### Finding the share of F replaced by Cl that gives BaF2 (fluorite) a chosen mean nearest-neighbour distance

We want to find the share of F replaced by Cl at which BaF2 (fluorite) has a mean nearest-neighbour distance of 2.869 Å, within 0.030 Å. To find it, we use calculations with LDA, carried out in Quantum ESPRESSO. Calculations are available only at the following settings: 0, 25, 62.5, 75 and 100 %.

A first run at 25 % yields 2.790 Å.

This lies below the target. To learn which way the value moves, we add a run at 75 %, and it gives 3.012 Å.

One of the runs at 25 % and 75 % is above the target and the other below, so 62.5 %, between them, comes next. It gives 2.930 Å.

Since 25 % and 62.5 % are adjacent settings and their results bracket 2.869 Å without either being close enough, no setting satisfies the target. The best we can do is 62.5 %, which gives 2.930 Å. A straight line through the two results crosses the target near 46 %.